### Finding the strain along [001] under uniaxial stress that gives ZnCdSe2 (P-4m2) the wanted phonon-limited hole mobility at 300 K across the stress

What we want is the strain along [001] under uniaxial stress at which ZnCdSe2 (P-4m2) has a phonon-limited hole mobility at 300 K across the stress of 56 cm²/(V s), give or take 2 cm²/(V s). To find it, we run PBEsol calculations in Quantum ESPRESSO 7.5. The mobility also draws on other calculations: HSE06 bands from VASP, and GGA electron–phonon couplings from Quantum ESPRESSO. Our options for the calculation are -3, -2, -1 and 0 %. Any answer has to be one of these.

Our first run is at −1 %, and it returns 69 cm²/(V s). That's too high, and from one run we can't tell which way to move, so the next run is at 0 %. It gives 77 cm²/(V s). Drawing a straight line through these two points, the target falls at roughly −2.6 %. We go to −3 %, the closest setting we can use, and get 53 cm²/(V s). So the target lies between the results at −3 % and −1 %, and we try −2 %, in between. That gives 61 cm²/(V s). So the search ends without a hit. −3 % and −2 % are neighbours, and 56 cm²/(V s) falls between their results, but neither is within the tolerance. The closer one is −3 %, at 53 cm²/(V s). A straight line between the two reaches 56 cm²/(V s) at about −2.6 %.